This search looked among 10 crystals that contain carbon for one with an elastic constant C44 of 184 GPa, within 6 GPa. Candidates were calculated one after another using PBEsol in GPAW.

The table below lists the volume per atom of the candidates, taken from earlier calculations.

```
candidate,structure,volume per atom (Å³)
ZrSiC2,P3m1,13.1
Ga2CS,R3m,16.3
Nb3VC4,Pm-3m,10.5
W2MoC3,P-6m2,10.2
NbC,zinc blende,13.8
HfC,zinc blende,15.7
ZrTaC2,P4/mmm,11.7
ZnFe3C,Pm-3m,10.5
GeC,wurtzite,12.0
Fe3SnC,Pm-3m,11.0
```

The choice of the next candidate was guided by earlier results for crystals that contain carbon: in these, a larger volume per atom was mostly found together with a lower elastic constant C44.

The search started from NbC, which gave 74 GPa.

To raise the value, a smaller volume per atom was needed. Fe3SnC, with a volume per atom of 11.0 Å³, came next and gave 129 GPa.

Being too low, this pointed to a crystal with a smaller volume per atom. The choice was W2MoC3, with 10.2 Å³, and it gave 306 GPa.

Being too high, this pointed to a crystal with a larger volume per atom. The choice was Nb3VC4, with 10.5 Å³, and it gave 181 GPa.

The search ended here, since this crystal was the one being looked for.